The aim is to find, among 11 crystals that contain cobalt, a crystal whose mean nearest-neighbour distance is 2.516 Å within 0.008 Å. We use PET-OMAD-S in UPET 0.3.1 and calculate one candidate at a time.

The mean atomic mass is already known for every candidate and is listed below.

\begin{tabular}{lrr}
\hline
candidate & structure & mean atomic mass (u) \\
\hline
Co3PdSi4 & R3 & 49.44 \\
TiCo6Ge6 & P6/mmm & 64.40 \\
Co2Pt2Si3Ge & Pm & 83.11 \\
Al4CoOs3 & Im-3m & 92.19 \\
CoMo2 & fluorite & 83.61 \\
TiCoNi2Ge4 & Pm & 64.34 \\
MnCoNiW & Fmmm & 89.10 \\
FeCo & WC type & 57.39 \\
Al4Co3Rh & Im-3m & 48.45 \\
CoNi3Si8 & Pm-3m & 38.31 \\
Ta2NbCo12W & I4/mmm & 84.12 \\
\hline
\end{tabular}

In earlier results for crystals that contain cobalt, a higher mean atomic mass usually came with a larger mean nearest-neighbour distance. The search makes use of this. The first candidate is Al4Co3Rh, and its mean nearest-neighbour distance comes out as 2.483 Å. The result is below the target. Next is FeCo, with a higher mean atomic mass of 57.39 u, which gives 2.388 Å. The rule of thumb fails for FeCo, whose result lies further from the target. So the mean atomic mass is only part of the story, and we go on. Since the value is too low, we move to Ta2NbCo12W, which has a higher mean atomic mass (84.12 u). The result is 2.513 Å. This crystal meets the target of 2.516 Å, so the search stops after three runs.